Among 11 crystals of space group I4/mmm that contain germanium, we seek one with a maximum zone-centre phonon frequency without LO shift of 190.55 cm⁻¹ within 7.00 cm⁻¹. The maximum zone-centre phonon frequency without LO shift is calculated for one candidate at a time with PBEsol in the unnamed plane-wave code.

Earlier calculations provide the mean nearest-neighbour distance for every candidate, as summarised in the following table.

| candidate | mean nearest-neighbour distance (Å) |
|---|---|
| NbGe3 | 2.7241 |
| ThRu2Ge2 | 2.5981 |
| Ge2SnTe3 | 2.9449 |
| Ge2SnS3 | 2.6164 |
| ZrTiGe | 2.6193 |
| SrGe4 | 2.7761 |
| Ge2SnO3 | 2.0332 |
| Ge2SnSe3 | 2.7473 |
| Sc2Zn4FeGe2 | 2.5707 |
| TaNbGe | 2.6523 |
| Sc2Ga4FeGe2 | 2.5373 |

Within crystals of space group I4/mmm that contain germanium, a larger mean nearest-neighbour distance has mostly been found together with a lower maximum zone-centre phonon frequency without LO shift in previous results, and this observation informs which candidate is examined next.

Calculation of the maximum zone-centre phonon frequency without LO shift of Ge2SnO3, the first candidate, gives 545.69 cm⁻¹. The result being too high, the search proceeds to NbGe3, whose mean nearest-neighbour distance of 2.7241 Å is larger. It returns 188.97 cm⁻¹. Accordingly, this is the crystal in question, and the search ends here.